We want the shortest interatomic distance of K3Sb (P6_3/mmc) to be 3.500 Å, within 0.004 Å. The question is which isotropic strain gives this. Calculations with PBEsol in the unnamed plane-wave code answer it. Only the following settings can be computed: 0, +0.75, +1.5 and +2.25 %.

We start at 0 %. The result is 3.473 Å. We have a value that is too low. It is known that stretching the lattice lengthens the bonds. This points to +1.5 % as the next setting. That run gives 3.525 Å. Draw a straight line through the last two results. It meets the target near +0.78 %. We run at +0.75 %, the closest setting. The result is 3.499 Å. The result lies within the tolerance. We are done after three runs.